We look for the biaxial strain in the (0001) plane that brings the band gap of Al3Ga2InN6 (P3m1) to 1.05 eV, with a tolerance of 0.01 eV. The calculations use PBEsol+D3(BJ) as implemented in PySCF. The crystal structures had been relaxed beforehand with PBEsol. The calculations are limited to a fixed set of settings, namely -2.25, -1.5, -0.75 and 0 %.

A first calculation at 0 % yields 1.14 eV. Next came -1.5 %, which gave 1.05 eV. It was chosen because the first run, made at the outermost setting, had produced a value that was too high, leaving only the settings on one side. Since this lies within the tolerance, no further runs are needed.